My target is a volume per atom of 30.70 Å³ for Al4GaSb5 (R3m), with a tolerance of 0.07 Å³. I vary the biaxial strain in the (0001) plane and calculate each setting with PBE in VASP 6.6.1. I can only run calculations at the following settings: -0.75, 0, +0.75 and +1.5 %.

My first calculation was at −0.75 %. The result is 29.87 Å³.

The value so far was too low. Since stretching a crystal usually gives it more volume, I moved to 0 %, on the side this points to, and obtained 30.21 Å³.

The linear estimate from the last two runs is about +1.08 %. At +0.75 %, the nearest setting I can use, the result is 30.55 Å³.

The last step went the right way but not far enough, so I moved on to +1.5 %, which gives 30.90 Å³.

Neither +0.75 % nor +1.5 % gives a result within the tolerance, although they are neighbouring settings and the target of 30.70 Å³ lies between their results. The nearest I can get is +0.75 %, with 30.55 Å³. By a straight line between the two results, the target would be reached at about +1.07 %.